# Selecting among crystals of the CsCl type that contain ruthenium by lattice parameter a

Goal: a lattice parameter a of 2.978 Å, within 0.010 Å, among 12 crystals of the CsCl type that contain ruthenium. Candidates are calculated singly with r2SCAN in VASP.

The following table gives the known mean atomic mass for every candidate.

| candidate | mean atomic mass (u) |
|---|---|
| RuMo | 99 |
| RuGe | 87 |
| GaRu | 85 |
| MnRu | 78 |
| LuRu | 138 |
| CoRu | 80 |
| VRu | 76 |
| HfRu | 140 |
| RuSi | 65 |
| ScRu | 73 |
| NiRu | 80 |
| AlRu | 64 |

For crystals of the CsCl type that contain ruthenium, earlier results link mean atomic mass and lattice parameter a: where the mean atomic mass is higher, the lattice parameter a is mostly larger. This trend guides the choice.

The first candidate is GaRu, with a lattice parameter a of 3.001 Å.

The result is too high. With a lower mean atomic mass of 80 u, CoRu is next and gives 2.975 Å.

That meets the tolerance. The search ends here after two runs.